Sought is a crystal among 11 crystals that contain arsenic whose effective electron mass lies within 0.020 mₑ of 0.184 mₑ. Calculations use r2SCAN in the unnamed plane-wave code, one candidate after another. Known minimum direct gaps of the candidates, from earlier calculations, are listed below.

| candidate | minimum direct gap (eV) |
|---|---|
| YInAsN (P3m1) | 1.27 |
| AlGaInAs3 (Cm) | 1.05 |
| La2BeAs2Te (P-6m2) | 1.86 |
| In3As2P (Cmc2_1) | 0.45 |
| Al3In5As4P4 (Cm) | 1.14 |
| MgGeAsP (I2_12_12_1) | 1.65 |
| ZnAl4As4Se (R3m) | 2.14 |
| Ga4SbAsP2 (Pm) | 0.33 |
| Al2AsP (R3m) | 2.63 |
| Cs3As5O9 (P31m) | 3.75 |
| AlGa3InAs5 (R3m) | 0.53 |

Since earlier results for crystals that contain arsenic mostly pair a larger minimum direct gap with a larger effective electron mass, this trend directs the search. First comes AlGa3InAs5. Its effective electron mass is 0.051 mₑ. Too low. Next is AlGaInAs3, chosen for its larger minimum direct gap of 1.05 eV, and it gives 0.069 mₑ. Below the target: a larger minimum direct gap is needed, and MgGeAsP, at 1.65 eV, gives 0.401 mₑ. By a linear estimate from the last two results, the target lies at a minimum direct gap near 1.26 eV. Closest among the rest is YInAsN, at 1.27 eV, which gives 0.185 mₑ. Here the crystal meets the target of 0.184 mₑ, and no further candidates need checking.